The goal is a lattice parameter b of 3.780 Å, within 0.004 Å, for TaNbO5 (P2_1/m). The setting to adjust is the pressure, and each run uses PBEsol in the unnamed plane-wave code. The settings that can be run are 0, 4, 8 and 16 GPa, and nothing in between.

The first run, at 0 GPa, gives 3.829 Å. So far the result is too high, and it is known that pressure usually shortens the lattice parameters. The search therefore continues with 8 GPa and obtains 3.782 Å. This result lies within the tolerance, and the search ends here.